Goal: find the number of layers at which the band gap of In2SeS (R3m) reaches 0.92 eV, within 0.04 eV. We run rev-vdW-DF2 calculations in VASP 6.6.1. Before these calculations, another method, r2SCAN+D3(BJ), relaxes the crystal structures. We can run the calculations only at 1, 2, 3 and 4 layers.

The run at 1 layer gives 1.62 eV.

Since the first run already uses an extreme setting and its value is too high, the search can only move one way. 3 layers is next and gives 0.92 eV.

The result falls within the tolerance, and the search ends.